Worked exercise: setting the longitudinal speed of sound of CaGaGeH (P3m1) through the share of Ge replaced by Sn

The exercise asked at which share of Ge replaced by Sn the longitudinal speed of sound of CaGaGeH (P3m1) reached 4.58 km/s, within 0.05 km/s. Calculations with PET-OMAD-S in UPET 0.3.1 were used to answer it. Runs could be carried out only at 0, 33.3, 66.7 and 100 %, so the search was restricted to these settings.

The first run, at 33.3 %, gave 4.45 km/s. The value was too low. Since one run could not tell us the direction, we tried 66.7 % next and obtained 4.20 km/s.

That step moved away from the target, so we turned to 0 %, on the other side, and obtained 4.68 km/s. No setting met the target. The results for 0 % and 33.3 %, two neighbouring settings, bracketed 4.58 km/s, but both lay outside the tolerance. The nearest was 0 % at 4.68 km/s, and linear interpolation between them put the target at roughly 14 %.